# Determination of the biaxial strain in the (0001) plane at which AlGa2N3 (P3m1) reaches a specified minimum direct gap

The following runs, performed with PBEsol in FLEUR, seek the biaxial strain in the (0001) plane that brings the minimum direct gap of AlGa2N3 (P3m1) to 1.85 eV, with a tolerance of 0.02 eV. Calculations are available only at the following settings: 0, +1, +2 and +3 %.

At 0 %, the initial calculation yields 2.28 eV. At the extreme setting used first, the value was too high. This leaves only the settings on one side to be tried. The run at +1 % gives 2.21 eV. Although the last step brought the value closer to the target, it was insufficient, and a run at +2 %, further along, follows. It yields 2.04 eV. Linear estimation from the two latest results suggests a setting of about +3.1 %. The nearest one available, +3 %, returns 1.86 eV. The deviation from the target is within the tolerance, and the search stops here.